## Finding the thickness of a film with (11-20) faces that gives NbMoN2 (P-6m2) a chosen density of states near the Fermi level

Using PBEsol in Quantum ESPRESSO 7.5, we search for the thickness of a film with (11-20) faces at which the density of states near the Fermi level of NbMoN2 (P-6m2) comes to 0.688 states/eV per atom, allowing a deviation of 0.020 states/eV per atom. The calculations cover only the settings 4.4, 5.9, 7.3 and 8.8 Å.

We start the search at 8.8 Å, which gives 0.379 states/eV per atom. An extreme setting starts the search, and its result falls short of the target. This leaves candidates on one side only. Among them, 5.9 Å comes next and gives 0.462 states/eV per atom. We continue in the same direction, since the last step does not go far enough, and run at 4.4 Å. This gives 0.691 states/eV per atom. The value falls within the tolerance, which concludes the search.